Among 15 films with (11-20) faces, we look for one with an electron affinity of 4.1 eV, within 0.1 eV. The electron affinity is calculated for one candidate at a time with PW91 in VASP 6.6.1. These calculations start from structures that had already been relaxed, using PBEsol rather than the method applied here.

Here is the band gap for each candidate, as found in earlier calculations.

```
candidate             crystal structure                     film  band gap (eV)
GaInSb2(11-20)                     P3m1                    8.9 Å           0.93
AlAgO2(11-20)                  P6_3/mmc                    7.2 Å           1.55
Lu2Tl5Bi3Te10(11-20)                  –  11 Å, Lu at the surface           0.46
SiGe4Sn(11-20)                     P3m1          8.2 Å, H-capped           0.97
VGaC2(11-20)                     P6_3mc                    6.6 Å           0.50
SiGe3(11-20)                       P3m1          7.9 Å, H-capped           1.44
Na2TaNbO6(11-20)                    R-3                   11.0 Å           2.79
ZnHgSeS(11-20)                     P3m1                    8.0 Å           1.32
Si(11-20)                      P6_3/mmc          9.6 Å, H-capped           1.35
AgInTe2(11-20)                      R3m                    8.8 Å           0.21
AlInCO(11-20)                      P3m1                    8.7 Å           0.15
Si3Ge(11-20)                        R3m          9.7 Å, H-capped           1.04
GaInAs2(11-20)                      R3m                    6.2 Å           0.31
NaS(11-20)                     P6_3/mmc                   11.1 Å           1.27
GaAlP2(11-20)                       R3m                    5.8 Å           0.47
```

The choice of candidates is guided by what earlier results show for films with (11-20) faces: a larger band gap usually comes with a smaller electron affinity.

The calculation for Si(11-20), the first candidate, gives 3.5 eV. The last result lies below the target, which calls for a smaller band gap. The candidate VGaC2(11-20), at 0.50 eV, yields 4.1 eV. That result lies within the tolerance, which makes this crystal the one being sought. The search ends after two runs.